**Finding the thickness of a film with (101) faces that gives HfO2 (P4_2/nmc) the wanted minimum direct gap**

Using HISS+SOC in the unnamed code, I search for the thickness of a film with (101) faces at which the minimum direct gap of HfO2 (P4_2/nmc) equals 6.883 eV, within 0.006 eV. For the structures themselves I relied on a prior relaxation with HSE06. I can only run the calculation at the following settings: 5.8, 8.8, 11.7 and 14.6 Å.

I begin at 5.8 Å, which gives 6.989 eV. At the extreme setting I started from, the result was too high. With just one direction left open, 8.8 Å is next, and it gives 6.927 eV. The change was in the right direction, though not large enough. A run further on, at 11.7 Å, yields 6.881 eV. The result is close enough to the target, so I end the search after three runs.